Goal: find which of 9 crystals that contain germanium has an electronic permittivity of 3.765, within 0.200. Candidates are calculated one at a time with r2SCAN+D3(BJ) in the unnamed code. The band gap of each candidate is known from earlier calculations:

```
candidate,band gap (eV)
ThGeO4 (I4_1/amd),4.7
Zr2SiGeO8 (I-4m2),5.3
TiGeO4 (P6_3mc),4.9
GeO2 (P6_222),4.1
GeN2 (Pa-3),3.1
MgGeO3 (Cmcm),3.8
GeO2 (rutile),2.6
MgGeP2 (I-42d),1.7
HfGe5N8 (I-4),2.0
```

Earlier results for crystals that contain germanium show that those with a larger band gap mostly have a lower electronic permittivity. This guides the choice.

1. The first calculation, for GeO2 (rutile), gives 3.984.
2. Too high. We move to a larger band gap and take MgGeO3 (3.8 eV), which gives 3.632.

This crystal fits the target within tolerance, so the search stops here.